## Picking one of the crystals that contain phosphorus by its maximum zone-centre phonon frequency without LO shift

There are 13 crystals that contain phosphorus to choose from. The target is a maximum zone-centre phonon frequency without LO shift of 393.8 cm⁻¹, with a tolerance of 9.0 cm⁻¹. The candidates are calculated one after another with PET-OMAD-S in UPET.

For all candidates, the mean atomic mass is already available. The following table lists it.

| candidate | mean atomic mass (u) |
|---|---|
| In6SbAs2P3 (P-4m2) | 87.79 |
| CaRu2P2 (I4/mmm) | 60.83 |
| Mn2P (I4/mcm) | 46.95 |
| Al2GaAs2P (P3m1) | 50.75 |
| AlIn2Sb2P (Imm2) | 88.52 |
| In4Cu2AsPSe4 (C222) | 84.01 |
| SiSnPb2P4 (I-4) | 85.64 |
| Al3Ga3P5N (Pmm2) | 38.25 |
| Na2CuPS4 (I-4) | 33.59 |
| Al4SbP2N (Pmm2) | 38.21 |
| Nb6AsP5 (Imm2) | 65.60 |
| Al8SbAs6P (Pmm2) | 51.13 |
| Ga2In5P7 (R3m) | 66.45 |

We use a trend to guide the search. For crystals that contain phosphorus, earlier results link a higher mean atomic mass to a lower maximum zone-centre phonon frequency without LO shift in most cases.

First, Al3Ga3P5N is calculated. The result is 495.8 cm⁻¹. The last result is above the target. So I looked for a higher mean atomic mass. Nb6AsP5 has a mean atomic mass of 65.60 u and gives 390.6 cm⁻¹. The result lies within the tolerance. This crystal is the answer, found after two runs.